### Locating a wanted density among crystals of space group C2/m

One candidate at a time, PBE calculations in GPAW give the density of 12 crystals of space group C2/m, with the aim of reaching 4.4 g/cm³ within 0.2 g/cm³. The table below gives the known mean atomic mass of each candidate.

```
candidate  mean atomic mass (u)
In2Ag3Sn2                112.95
HfGa6W                    97.58
CuAu3Sn4                 141.16
Nb6C5                     56.14
MnCrB8                    19.34
FeCoW4B4                  89.34
TiW2SnS8                  65.89
LaYRu4P4                  75.60
MgZn                      44.84
Hf3GeO8                   61.34
Ti2WSnS8                  54.56
Hf2TiWO8                  59.72
```

In earlier results for crystals of space group C2/m, a higher density is mostly found together with a higher mean atomic mass. This helps in picking the next candidate. TiW2SnS8 is calculated first. Its density is 5.2 g/cm³. This is too high, so a crystal with a lower mean atomic mass is next: Nb6C5, whose mean atomic mass is 56.14 u. It gives 7.6 g/cm³. With Nb6C5, the result moved in the wrong direction, so the mean atomic mass does not fully determine the outcome. The search continues from here. With the value too high, a candidate with a lower mean atomic mass follows. MnCrB8, whose mean atomic mass is 19.34 u, gives 4.4 g/cm³. The crystal therefore meets the condition, and no further candidates need to be checked.